The target is an electron affinity of 3.644 eV for AsI3 (single layer), with a tolerance of 0.007 eV. We vary the biaxial strain in its plane and calculate each setting with HSE06@PBE in GPAW 26.7.0. Structural relaxation was done beforehand with PBEsol. We can run the calculation at 0, +0.5, +1 and +2 %, and at no other setting.

At 0 %, the first calculation gives 3.572 eV.

Since the first run, at the very edge of the range, fell short of the target, the search could only move one way. The run at +0.5 % followed and returned 3.604 eV.

Following a straight line through the last two runs leads to roughly +1.12 %. The closest available setting, +1 %, yields 3.641 eV.

Since this is within the tolerance, we stop here.